Calculations with PET-OMat-S+D3(BJ), run in UPET, are made one candidate at a time to find which of 11 crystals of space group Cm reaches a mean nearest-neighbour distance of 2.365 Å, within 0.030 Å.

Already available for all candidates is the mean atomic mass, shown in the table.

| candidate | mean atomic mass (u) |
|---|---|
| Ga3InSbAs3 | 83.81 |
| GaIn2Se3 | 89.38 |
| AlGa3AsP3 | 50.50 |
| K2Na2H4Se3S | 33.10 |
| Hf3VO8 | 59.53 |
| Bi6Te3SeS5 | 125.06 |
| Cd4HgTe2Se3 | 114.23 |
| TaNb2N3 | 68.13 |
| Ga3Te2Se | 90.56 |
| W2MoSe2S4 | 83.31 |
| SnSeS | 76.58 |

Earlier results for crystals of space group Cm show that those with a higher mean atomic mass mostly have a larger mean nearest-neighbour distance. This guides the choice of candidates. First in line is Ga3Te2Se, with a calculated value of 2.527 Å. Since the value is too high, we turn to SnSeS, with a lower mean atomic mass of 76.58 u. The result is 2.633 Å. For SnSeS, the result moved away from the target. This shows that the mean atomic mass is not the whole story. The search goes on from here. Since the value is too high, we turn to AlGa3AsP3, with a lower mean atomic mass of 50.50 u. The result is 2.365 Å. This crystal is the one that was looked for, and the search ends here.